## Which biaxial strain in its plane brings the minimum direct gap of Hf4PtTeSeS8 (single layer) to a set value

The task is to find the biaxial strain in its plane at which the minimum direct gap of Hf4PtTeSeS8 (single layer) reaches 0.45 eV, within 0.01 eV. We answer it with PBE calculations in VASP. Here the available settings are 0, +0.75, +1.5 and +2.25 %, and results exist for no others.

We begin at 0 % and obtain 0.17 eV. We started at one end of the available settings, and the value there is too low. Only the settings on the opposite side can help, so the next run uses +0.75 % and yields 0.27 eV. A linear estimate based on the last two runs gives about +2.10 %. The nearest possible setting, +2.25 %, yields 0.46 eV. Since this lies within the tolerance of the target value, we stop here, having made three runs in total.

In order of execution, the runs just described are summarised below.

| strain (%) | minimum direct gap (eV) |
|---|---|
| 0 | 0.17 |
| 0.75 | 0.27 |
| 2.25 | 0.46 |